### A target formation energy among crystals that contain aluminium

Using PBEsol in the unnamed plane-wave code, we calculate the formation energy of 10 crystals that contain aluminium one after the other until one of them comes within 0.10 eV/atom of -2.93 eV/atom.

Earlier calculations provide the volume per atom of every candidate, as summarized in the following table.

```
candidate              volume per atom (Å³)
Al2In2SbAsP2 (Pmm2)                    25.4
TiNbAl5Mo (P4/mmm)                     15.6
BaCa3Nb2Al2O12 (I4mm)                  11.8
Al4GaP5 (I-4)                          20.4
Al5As2P3 (I-4m2)                       21.4
AlGaIn2AsP3 (P1)                       23.3
Ta2Al5Ru (P4/mmm)                      15.4
SrZrAl2O6 (I-42m)                      10.1
HfZn3Al2Ga (C2/m)                      17.5
LiAl10CuO16 (P2/m)                      9.1
```

Earlier results for crystals that contain aluminium show that those with a larger volume per atom mostly also have a higher formation energy. We used this to guide the choice of candidates.

1. The first candidate is TiNbAl5Mo, and its formation energy comes out as -0.28 eV/atom.
2. Since the value is too high, the next choice is SrZrAl2O6, with a smaller volume per atom of 10.1 Å³. Its result is -3.10 eV/atom.
3. Too low, so we move to a larger volume per atom. The candidate BaCa3Nb2Al2O12 has 11.8 Å³ and gives -3.00 eV/atom.

That matches the target of -2.93 eV/atom, and the search stops after three runs.